Out of 12 crystals of space group Pm-3m, I wanted one whose maximum instantaneous d-shell moment came to 1.96 μB within 0.10 μB. I ran PBEsol+DMFT calculations in w2dynamics, one candidate after another. All structures had been relaxed with r2SCAN first, and the calculations here were done on those. The DMFT results are for the paramagnetic state at 600 K.

Values of maximum lasting d-shell moment for all candidates were available from earlier calculations, as follows:

```
candidate    max. lasting moment of a d shell (μB)
Zr3VN4                                       2.506
Mg3FeO4                                      3.830
MgCu3O4                                      0.920
ScMn3S4                                      4.332
ZrV3N4                                       0.915
Mn4Co8PbSb3                                  3.624
Ta3VC4                                       0.296
HfV3N4                                       0.893
TiV3N4                                       0.619
TiGa3N4                                      0.286
Ti3CrN4                                      2.297
Mn4Co8Pb3Sb                                  3.687
```

Among crystals of space group Pm-3m, earlier results showed maximum lasting d-shell moment and maximum instantaneous d-shell moment mostly rising together: a larger maximum lasting d-shell moment usually meant a larger maximum instantaneous d-shell moment. This guided the choice. The first candidate was Ta3VC4, and its maximum instantaneous d-shell moment came out as 1.80 μB. The result was below the target, so the next candidate needed a larger maximum lasting d-shell moment. I chose HfV3N4 (0.893 μB), which gave 1.92 μB. With this crystal inside the tolerance, the search was complete after two runs.